In this example, the question is at which biaxial strain in the (010) plane the density of Cr2MoSi6 (C222) reaches 5.53 g/cm³, within 0.01 g/cm³. To answer it, we run calculations with PBEsol in VASP. In this tutorial, the only settings we can run are -0.5, 0, +0.5 and +1 %.

As a first run, we take 0 %. This gives 5.57 g/cm³. So far the value is too high. Since stretching a crystal usually lowers its density, the next setting should lie on the side this points to, so we try +1 %. It gives 5.48 g/cm³. From the last two runs, a linear estimate puts the target at roughly +0.44 %. We take +0.5 %, the nearest available setting, and obtain 5.53 g/cm³. Since this lies within the tolerance, no further runs are needed.

Here is a summary of all the runs, arranged in the order in which they were performed.

```json
[
  {"strain (%)": 0, "density (g/cm³)": 5.57},
  {"strain (%)": 1, "density (g/cm³)": 5.48},
  {"strain (%)": 0.5, "density (g/cm³)": 5.53}
]
```